**Selecting among crystals of space group Imma by band gap**

Using r2SCAN in the unnamed code, the band gap was computed candidate by candidate to find, among 9 crystals of space group Imma, one at 4.10 eV within 0.10 eV.

Values of the formation energy from earlier calculations were available for all candidates and are given below.

```
candidate	formation energy (eV/atom)
SrSnO3	-2.4804
CsWSbO6	-2.1031
YAl4	-0.3729
BaCu2PbTe4	-0.6392
MgGaInO4	-2.2188
WMo	-0.0054
CoNi3Si8	-0.4035
ScZnAlO4	-2.9933
Y2Cu2SeSO2	-2.2259
```

For crystals of space group Imma, earlier results indicated that the band gap was mostly smaller when the formation energy was higher. The choice of candidates followed this trend. For CoNi3Si8, calculated first, the band gap came out as 0.00 eV. Since the value fell short of the target, the next candidate was chosen with a lower formation energy. The calculation for ScZnAlO4 (-2.9933 eV/atom) yielded 4.04 eV. After two runs, ScZnAlO4 was found to meet the target, with 4.04 eV.